Problem: at which share of Ga replaced by In does the lattice parameter b of Ga3As2P (Imm2) reach 12.704 Å, within 0.050 Å? Calculations with PET-OMat-S in UPET answer this. Runs can be done only at 0, 33.3, 66.7 and 100 %.

To begin, 0 % is tried, giving 12.030 Å. Result of the first run: too low, at an extreme setting. That leaves the settings on one side only. Next: 66.7 %, which gives 12.671 Å. Here the result meets the target of 12.704 Å within the tolerance, and the search is finished.